Among 15 single layers, one with an ionisation energy of 5.88 eV, within 0.08 eV, is sought. Candidates are calculated one at a time with LDA in PySCF 2.15.1. The crystal structures were relaxed beforehand with PBEsol. The band gap of each candidate is known from earlier calculations:

| candidate | band gap (eV) |
|---|---|
| CrGaBr6 | 1.519 |
| NbReS4 | 1.448 |
| PtSnSe4 | 0.867 |
| MoS2 | 1.830 |
| GeSnBi4Te8 | 0.622 |
| HgGeBr6 | 1.340 |
| PtTe2 | 0.788 |
| Ge2TeSe | 0.507 |
| CrAlBr6 | 1.637 |
| WMo2S6 | 1.752 |
| GeSnBi4S8 | 0.537 |
| SrBiSe2F | 0.643 |
| GeSnBi4Se8 | 0.432 |
| BiSb3Se6 | 0.532 |
| Pb4SeS3 | 1.390 |

The choice is guided by earlier results for single layers: where the band gap is larger, the ionisation energy is mostly higher as well.

First candidate: MoS2, giving 6.18 eV. The result is too high, so CrAlBr6 follows, with a smaller band gap of 1.637 eV. It yields 6.63 eV. With CrAlBr6, the result moves away from the target despite its band gap. The search proceeds. To bring the value down, HgGeBr6 with a smaller band gap (1.340 eV) is calculated next: 7.00 eV. Contrary to the rule of thumb, the value for HgGeBr6 departs from the target. Other factors than band gap matter, and the search goes on. To bring the value down, GeSnBi4S8 with a smaller band gap (0.537 eV) is calculated next: 5.94 eV. With the result inside the tolerance of the target, this crystal is the one sought. The search took four runs.